This search looks for the biaxial strain in the (010) plane at which the strain normal to the plane of TiWAs2 (Imm2) hits 0.994 % to within 0.100 %, using PET-OMat-S as implemented in UPET. Runs are possible only at -1, -0.5, +0.5 and +1 %.

At +0.5 % the result is −0.462 %. The current result is too low. It helps to recall that a crystal that is stretched in a plane usually gets thinner across it. Following that, we moved to −1 %, with a result of 1.015 %. This is within the tolerance, and the search is complete after two runs. Interpolation between our runs puts the exact value of 0.994 % at roughly −0.979 %.